# Finding the thickness of a film with (100) faces that gives MgAg3 (I4/mmm) a chosen work function

We want the work function of MgAg3 (I4/mmm) to come to 4.121 eV, give or take 0.007 eV, by changing the thickness of a film with (100) faces. Each run is a calculation with PBEsol in VASP 6.6.1. Only the following settings are available for runs: 4.1, 6.1, 8.1 and 10.2 Å.

At 10.2 Å, the starting point, the result is 4.045 eV.
An initial calculation at the limit of the range gave a value below the target. Only settings in one direction are therefore left, and 8.1 Å follows with 4.117 eV.
Since this is within the tolerance, the search is finished after two runs.